Which of 11 crystals of space group R32 that contain oxygen has a density of 7.943 g/cm³, within 0.200 g/cm³? To answer this, the density is calculated for one candidate at a time with MACE-MPA-0 in MACE.

Listed below is the mean atomic mass of each candidate, known before the search.

```
candidate	mean atomic mass (u)
Lu2YScO6	58.0
La2ZrPbO6	67.2
LuAlO3	50.0
SrSc2NbO6	36.6
SnSiO3	39.0
Y2ZrPbO6	57.2
Ta2CuHgO6	72.2
Sc2ZrPbO6	48.4
CdSiO3	37.7
LaAl2BO6	30.0
LiCuOs2O6	54.7
```

Earlier results for crystals of space group R32 that contain oxygen show that those with a higher mean atomic mass mostly have a higher density, and this guides the choice.

For the first candidate, Ta2CuHgO6, the density comes out as 9.716 g/cm³.

This is too high, so a crystal with a lower mean atomic mass comes next: LiCuOs2O6, whose mean atomic mass is 54.7 u. It gives 8.859 g/cm³.

Joining the last two results by a straight line gives a mean atomic mass of roughly 36.0 u for the target. With a mean atomic mass of 36.6 u, SrSc2NbO6 is the closest of those left, and its result is 4.654 g/cm³.

A straight line through the last two results places the target at a mean atomic mass of about 50.8 u. Of the remaining candidates, LuAlO3 comes closest (50.0 u), and it gives 7.463 g/cm³.

The search ended without a match. Based on the results gathered and the rule that guided the search, the wanted crystal was expected to have a mean atomic mass between 50.0 u and 54.7 u, yet none of the untried candidates fell within that range. The closest result was that of LuAlO3, at 7.463 g/cm³.